### Finding the thickness of a film with (100) faces that gives Zr2Ti3N5 (C2/m) a desired mean nearest-neighbour distance

At which thickness of a film with (100) faces does the mean nearest-neighbour distance of Zr2Ti3N5 (C2/m) come to 2.05 Å, within a tolerance of 0.01 Å? To answer this, a series of PBE calculations was run in Quantum ESPRESSO 7.5. Calculations are available only at 4.5, 9, 13.5 and 18 Å, so the answer can be given only in terms of these settings.

At 18 Å, the initial run produces 2.09 Å.

With the first run at one end of the range producing a value that was too high, only settings lying on one side were left to examine. Of these, 9 Å came next, and the result was 2.05 Å. This falls within the tolerance around the target of 2.05 Å, so the search closes after two runs.